My aim was to find a crystal among 13 films that contain gold with a work function of 3.24 eV, allowing a deviation of 0.10 eV. Each candidate was calculated separately with PBEsol in Quantum ESPRESSO 7.5.

The following table shows the mean nearest-neighbour distance of the candidates, as known from earlier calculations.

| candidate | crystal structure | film | mean nearest-neighbour distance (Å) |
|---|---|---|---|
| Na2Au(101) | I4/mcm | 11.0 Å | 2.8911 |
| Ca3Au(100) | Pnma | 3.9 Å | 3.0426 |
| La2AuPt(010) | Amm2 | 5.9 Å | 2.9284 |
| LiAu3(111) | Cu3Au type | 9.2 Å | 2.7950 |
| AuPd(10-10) | R-3m | 4.9 Å | 2.6865 |
| Ti2AuPt(110) | P4/mmm | 6.0 Å | 2.6867 |
| CuAgAuSn(11-20) | P3m1 | 6.3 Å | 2.5659 |
| In2NiCu2Au(11-20) | P3m1 | 8.8 Å | 2.5825 |
| Au2Pt4Mo3(001) | – | 12 Å, Au at the surface | 2.7233 |
| MnAu2(001) | I4/mmm | 17.2 Å | 2.7354 |
| Nb3Au2(001) | I4/mmm | 22.7 Å | 2.8187 |
| Au3Pd2Pt(11-20) | – | 8 Å, Pt at the surface | 2.7168 |
| In2Au(110) | antifluorite | 4.6 Å | 2.8205 |

My choice was guided by a trend in earlier results for films that contain gold: those with a larger mean nearest-neighbour distance mostly have a smaller work function. I began the search with Au3Pd2Pt(11-20) and obtained 5.35 eV. This was too high, so I chose a crystal with a larger mean nearest-neighbour distance next: Ca3Au(100), whose mean nearest-neighbour distance is 3.0426 Å. It gave 2.73 eV. I drew a straight line through my last two results, which reaches the target at a mean nearest-neighbour distance of roughly 2.9792 Å. I therefore chose La2AuPt(010), whose mean nearest-neighbour distance is 2.9284 Å, and got 3.27 eV. I took this crystal as the answer, having made three runs.